We look for the pressure at which the lattice parameter a of BaSe (rock salt) reaches 6.40 Å, within 0.02 Å, using PBEsol in GPAW 26.7.0. Any run has to use one of 0, 2, 4 and 8 GPa.

A first run at 8 GPa returns 6.26 Å.
Next comes 4 GPa, chosen because pressure usually shortens the lattice parameters and the value so far is too low. This run gives 6.39 Å.
That is close enough to the target of 6.40 Å, and the search stops here.